Target: a lattice parameter a of 3.51 Å for SiGe2C (P3m1), to within 0.01 Å, by varying the pressure. Calculations were done with PBE in VASP 6.6.1. We can carry out calculations at 0, 4, 8, 12 and 16 GPa, and at no other settings.

We started at 0 GPa, which gives 3.74 Å.
At this stage the value is too high. Given that pressure usually shortens the lattice parameters, the next setting is 8 GPa, at 3.61 Å.
The last two points, joined by a straight line, meet the target at about 14.2 GPa. We used 16 GPa, the nearest setting, which gives 3.51 Å.
That meets the tolerance, and the search finishes after three runs.